Which of 12 crystals of space group P-43m has a minimum optical phonon frequency of 36 cm⁻¹, within 9 cm⁻¹? To answer this, PBE calculations in VASP were run for one candidate at a time. The table below gives the known mean atomic mass of every candidate.

| candidate | mean atomic mass (u) |
|---|---|
| In4PN3 | 66.53 |
| Na3SrYSe4 | 62.38 |
| Al4PN3 | 22.62 |
| InB3N4 | 25.41 |
| Al3InSb4 | 85.35 |
| Ga4PN3 | 43.99 |
| B4PN3 | 14.53 |
| Be4Se3S | 38.13 |
| Na3LiCl4 | 27.21 |
| Si7Ge | 33.65 |
| NbAg3Se4 | 91.55 |
| SrLi3AlTe4 | 71.76 |

The choice of candidates followed a trend seen in earlier results for crystals of space group P-43m: where the mean atomic mass was higher, the minimum optical phonon frequency was mostly lower.

First, Al3InSb4 was calculated. Its minimum optical phonon frequency came out as 52 cm⁻¹. Above target, so the search moved to a higher mean atomic mass: NbAg3Se4 (91.55 u) gave 41 cm⁻¹. The match was found here, after two runs.